## Bi2TeSe2 (single layer): band gap as a function of biaxial strain in its plane

This entry seeks the biaxial strain in its plane at which Bi2TeSe2 (single layer) has a band gap of 1.088 eV. A deviation of 0.010 eV is accepted. The runs use LDA in VASP. The permitted settings are -1.6, -0.8, 0, +0.8 and +1.6 %. Runs at other settings are not possible.

A first calculation at −1.6 % yields 1.210 eV. The opening run used the extreme setting at one end. Its value lay above the target. The remaining candidates all lie on one side of it. Of these, 0 % comes next. It yields 1.086 eV. This lies within the tolerance, and the search ends.